For Ga2InP3 (R3), the pressure yielding a band gap of 1.908 eV to within 0.010 eV is sought. TASK calculations with GPAW are used for this purpose. The crystal structures had been relaxed beforehand with PBE. The accessible settings were limited to 0, 1.5, 3 and 4.5 GPa, and no intermediate values were considered.

A value of 1.823 eV results from the initial calculation at 0 GPa. The value from the first run at an extreme setting was found to be too low, which left settings on one side only. 3 GPa was taken next and gave 1.989 eV. The target is estimated at roughly 1.5 GPa by a straight line through the last two points. The calculation is performed at the nearest available setting, 1.5 GPa, giving 1.912 eV. The search is concluded at 1.5 GPa, where 1.912 eV meets the target. Three runs were performed in total.